We search 13 crystals of the CsCl type for a longitudinal speed of sound of 5.1 km/s, within 0.1 km/s. The calculations use PET-OMat-S in UPET. One candidate is done at a time.

Each candidate has a known mean nearest-neighbour distance from earlier work. The values are these:

```
candidate  mean nearest-neighbour distance (Å)
ZnRh                                    2.6177
InNi                                    2.7258
YAg                                     3.1561
TaW                                     2.8100
CoSn                                    2.7321
HfZn                                    2.8588
CaPd                                    3.0662
MnMo                                    2.5885
YAu                                     3.1208
VFe                                     2.4921
ScAg                                    2.9767
CaCd                                    3.3351
LaAg                                    3.3209
```

In crystals of the CsCl type, the longitudinal speed of sound is mostly lower where the mean nearest-neighbour distance is larger. Earlier results show this, and we use it to choose.

For MnMo, the first candidate, the calculation gives 5.3 km/s.

The last result is too high. So a crystal with a larger mean nearest-neighbour distance is next: ZnRh, with 2.6177 Å. It gives 5.0 km/s.

This crystal matches the target 5.1 km/s. The search stops after two runs.